Task: find which of 14 crystals of three elements has a maximum instantaneous d-shell moment of 1.5 μB, within 0.1 μB. The maximum instantaneous d-shell moment is calculated for one candidate at a time with PBEsol+DMFT in w2dynamics 1.1.5 on the bands of Quantum ESPRESSO 7.5. The crystal structures were relaxed with rVV10 beforehand. The DMFT results are for the paramagnetic state at 600 K.

The candidates and their maximum lasting d-shell moments, as obtained in earlier calculations, are listed here.

\begin{tabular}{lrr}
\hline
candidate & structure & max. lasting moment of a d shell (μB) \\
\hline
VSnS4 & P-3m1 & 0.955 \\
TiVS4 & P-3m1 & 0.628 \\
CrCo2S4 & P-42m & 0.665 \\
NbPt2S6 & C2/m & 0.481 \\
Ti3Te5Se & R3 & 0.107 \\
ZrVS4 & P-3m1 & 0.926 \\
HfVSe4 & P-3m1 & 1.098 \\
ZnCoSe2 & P-4m2 & 2.827 \\
ZnCoS2 & P-4m2 & 2.798 \\
Mo3Te5Se & R3 & 0.071 \\
MnGa2S4 & P-3m1 & 4.526 \\
VCrTe4 & P-3m1 & 3.188 \\
CrCu2S4 & P-42m & 0.065 \\
HfVS4 & P-3m1 & 0.887 \\
\hline
\end{tabular}

For crystals of three elements, earlier results link a larger maximum lasting d-shell moment to a mostly larger maximum instantaneous d-shell moment. The next candidate is chosen on that basis. HfVSe4 is calculated first and gives 2.0 μB. Above target. The next candidate, Ti3Te5Se, has a smaller maximum lasting d-shell moment of 0.107 μB and returns 1.5 μB. This crystal meets the target, and no further candidates need to be checked.